We want the share of In replaced by Ga at which the band gap of InP (zinc blende) comes to 1.9 eV, give or take 0.1 eV, and we are finding it with SCAN in VASP 6.6.1. For now, the set of settings we can run is limited to 0, 25, 50, 75 and 100 %.

First up is the run at 0 %, which gives 1.0 eV. A value that is too low from the very end of the range narrows things down to one side. Our next run therefore used 25 %, and it returned 1.1 eV. Right direction, not far enough yet. Going on to 50 %, we get 1.3 eV. The value moved toward the target but fell short, so the next run is further along, at 75 %, giving 1.5 eV. We are heading the right way and need to go further, so the next run is at 100 %. It comes out at 1.9 eV. With that inside the tolerance, we can stop. The search used five runs altogether.

Here are all the runs so far, in the order they were made.

```
share replaced (%)  band gap (eV)
0                             1.0
25                            1.1
50                            1.3
75                            1.5
100                           1.9
```